**Identification of a crystal with a given volume per atom from among crystals that contain oxygen**

From 13 crystals that contain oxygen, a crystal is to be identified whose volume per atom is 8.43 Å³, within 0.30 Å³. The volume per atom is obtained one candidate at a time from PBE calculations in VASP 6.6.1. The following table gives the mean atomic mass of all candidates, as known beforehand.

| candidate | structure | mean atomic mass (u) |
|---|---|---|
| Al2O3 | Cmcm | 20.39 |
| BaCaMn2O6 | P-6m2 | 38.33 |
| LiCuO | I4/mmm | 28.83 |
| Sr4N2O | I4/mmm | 56.36 |
| SrLaTaZnO6 | F-43m | 56.89 |
| HfNbGe2O8 | I-4m2 | 45.39 |
| K2TaVO6 | Fm-3m | 40.61 |
| BaRuSO2 | P4/mmm | 60.49 |
| VWCO | P3m1 | 65.70 |
| VAl3O6 | R3 | 22.79 |
| Cd3SiO5 | P4/nmm | 49.48 |
| InBO3 | R-3c | 34.73 |
| BaCaYNbO6 | F-43m | 45.52 |

Earlier results for crystals that contain oxygen show that those with a higher mean atomic mass mostly have a larger volume per atom. This guides the choice of candidates. For InBO3, the first candidate, the calculation gives 10.89 Å³. As the value exceeds the target, the next candidate should have a lower mean atomic mass. This is VAl3O6, at 22.79 u, which gives 9.17 Å³. The value is too high. Taking Al2O3 next, whose mean atomic mass is 20.39 u and thus lower, gives 8.43 Å³. This lies within the tolerance, and the crystal is accordingly the one sought.